This section determines the biaxial strain in the (11-20) plane at which SiGe (R3m) attains a mean nearest-neighbour distance of 2.416 Å, within 0.001 Å, using PET-OMat-S calculations carried out in UPET. Calculations are available at -0.5, 0, +0.5 and +1 % and at no other settings.

The first run, at +1 %, gives 2.421 Å. It is known that stretching a crystal usually moves its atoms apart. Given a value that is too high, the search turns to 0 %, where the result is 2.410 Å. A linear estimate from the last two results puts the target near +0.55 %. The closest setting that can be used is +0.5 %, where the result is 2.416 Å. With this result inside the tolerance, the search stops here, having taken three runs.